# Maximum zone-centre vibration frequency of Sb (R-3m) as a function of share of Sb replaced by As

Goal: find the share of Sb replaced by As at which the maximum zone-centre vibration frequency of Sb (R-3m) equals 225.71 cm⁻¹ to within 4.00 cm⁻¹. Method: LDA calculations in VASP. The available settings are 0, 25, 50, 75 and 100 %. Values between them cannot be run.

Starting at 100 %, the calculation gives 251.11 cm⁻¹. The result of the first run, made at the edge of the range of settings, was above the target. This leaves settings on one side only. Of these, 75 % is run next, with the result 225.27 cm⁻¹. This lies within the tolerance around the target, and the search is complete after two runs.